Finding the pressure that gives Y5Ge3 (P6_3/mcm) a target density

We look for the pressure at which Y5Ge3 (P6_3/mcm) has a density of 5.46 g/cm³, within 0.02 g/cm³, and run PET-OMat-S calculations in UPET to find it. Runs exist only at the following settings: 0, 1.5, 3 and 6 GPa.

The search begins at 1.5 GPa, which gives 5.57 g/cm³.

So far the result is too high. Because pressure raises the density, the next run uses 0 GPa and obtains 5.45 g/cm³. With this result inside the tolerance, the search is complete.